A target ionisation energy among films with (001) faces that contain germanium

Which of 15 films with (001) faces that contain germanium has an ionisation energy of 5.459 eV, within 0.100 eV? We calculate the ionisation energy for one candidate at a time, with r2SCAN in VASP. PBEsol provides the relaxed structures. The calculations here start from them.

Earlier calculations give the band gap of each candidate. The table lists them.

```
candidate       crystal structure                               film  band gap (eV)
SiGe2F(001)                     –   10 Å, H-capped, F at the surface          0.945
Mg6SiGe2(001)                Immm                             20.2 Å          0.509
SiGeO4(001)               P-42_1m                              5.6 Å          3.497
ZrGeSO3(001)                    –             10 Å, S at the surface          1.503
Ge3Sn2O10(001)                  –             7 Å, Sn at the surface          0.601
SiGe2H(001)                     –   10 Å, H-capped, H at the surface          1.232
TiGe2O6(001)                   C2                              5.8 Å          2.829
SiGe7(001)                   C2/m                    8.0 Å, H-capped          1.427
Si3Ge(001)                   P2/m                   13.4 Å, H-capped          0.873
SiGe(001)                    C2/m                    6.7 Å, H-capped          1.720
GeSnO4(001)               P-42_1m                             18.3 Å          0.563
MgGeO3(001)                  C2/c                             10.2 Å          3.249
GeO2(001)                  rutile                             11.6 Å          1.274
SiGe2Cl(001)                    –  10 Å, H-capped, Cl at the surface          1.037
Si3Ge2(001)                  C2/m                    5.3 Å, H-capped          2.466
```

The choice follows a trend from earlier results for films with (001) faces that contain germanium: a larger band gap mostly comes with a higher ionisation energy.

The first candidate is SiGe7(001). Its ionisation energy comes out as 4.646 eV. Too low. SiGe(001) has a larger band gap, 1.720 eV. Its result is 5.176 eV. The value falls short. We choose TiGe2O6(001), whose band gap of 2.829 eV is larger. The calculation yields 7.598 eV. We need a lower value, so we move to a smaller band gap. Si3Ge2(001) has 2.466 eV and gives 5.423 eV. This is within the tolerance of the target, and the search stops after four runs.